This search looks for a crystal with a maximum zone-centre phonon frequency without LO shift of 229.5 cm⁻¹, within 20.0 cm⁻¹, among 12 crystals that contain indium. Each candidate is calculated separately with SevenNet-l3i5 as implemented in SevenNet 0.13.0.

Earlier calculations give the following values of volume per atom for the candidates.

| candidate | volume per atom (Å³) |
|---|---|
| In3As2P (I-4m2) | 28.597 |
| InPb2BiO6 (Fm-3m) | 15.258 |
| Zr6In2Ni (P-62m) | 21.818 |
| Ga2In3Sb5 (C2) | 33.706 |
| V6InSn (Pm-3) | 15.454 |
| In2Pt10CS (Pmmm) | 15.797 |
| AlInO3 (R-3c) | 10.261 |
| In3SbP2 (I-4m2) | 29.666 |
| InB3N4 (P3m1) | 7.998 |
| GaInCd2O5 (P6_3/mmc) | 14.132 |
| AlIn4N5 (R3m) | 15.009 |
| Al2In3Sb3As2 (Imm2) | 31.183 |

Among crystals that contain indium, a larger volume per atom has in earlier results mostly gone with a lower maximum zone-centre phonon frequency without LO shift, and the choice is made accordingly.

For the first candidate, AlInO3, the maximum zone-centre phonon frequency without LO shift comes out as 697.2 cm⁻¹. As the result lies above the target, Zr6In2Ni is chosen next for its larger volume per atom of 21.818 Å³. It yields 203.8 cm⁻¹. With the value too low, the next choice is V6InSn, whose volume per atom of 15.454 Å³ is smaller. The calculation gives 230.7 cm⁻¹. With this result the target of 229.5 cm⁻¹ is met within the tolerance, and the search among the crystals ends here.